To find which of 13 crystals of three elements reaches a maximum zone-centre phonon frequency without LO shift of 328.1 cm⁻¹ within 20.0 cm⁻¹, the candidates are calculated one after another with VASP at the PBEsol level. The table below lists the bulk modulus of each candidate, taken from earlier calculations.

```
candidate     structure  bulk modulus (GPa)
Mg3ZnSe4           Cmmm                68.0
La2ZnSi            Amm2                55.9
Ga3In2As5            Cm                62.6
Al5Ni4Pt         P4/mmm               178.7
Li2AuGe           F-43m                72.0
Zn3TeSe2          I-4m2                59.4
LiGaAg2         Heusler                83.7
TaCo2Ag          P4/mmm               231.7
LuNi2Sn         Heusler               134.2
NiCuSi     half-Heusler               160.0
Ti3InN4           Pm-3m               258.6
TiNbSi            P-62m               180.7
HfTa2C3          I4/mmm               315.2
```

The choice of candidates was guided by earlier results for crystals of three elements, in which a higher bulk modulus is mostly accompanied by a higher maximum zone-centre phonon frequency without LO shift.

1. The search starts with Li2AuGe, for which the calculation gives 383.8 cm⁻¹.
2. Because the last value is too high, La2ZnSi is chosen next for its lower bulk modulus of 55.9 GPa, yielding 286.1 cm⁻¹.
3. A straight line through the last two points indicates a bulk modulus of about 62.8 GPa, and Ga3In2As5, whose bulk modulus of 62.6 GPa is the nearest among the rest, returns 255.1 cm⁻¹.
4. With Ga3In2As5 the search moves away from the target, which indicates that the bulk modulus alone does not decide the outcome. Since the target is undershot, the next candidate is Mg3ZnSe4, whose bulk modulus is higher at 68.0 GPa, and it returns 318.0 cm⁻¹.

The calculation for Mg3ZnSe4 gives 318.0 cm⁻¹, which meets the target, so four runs suffice.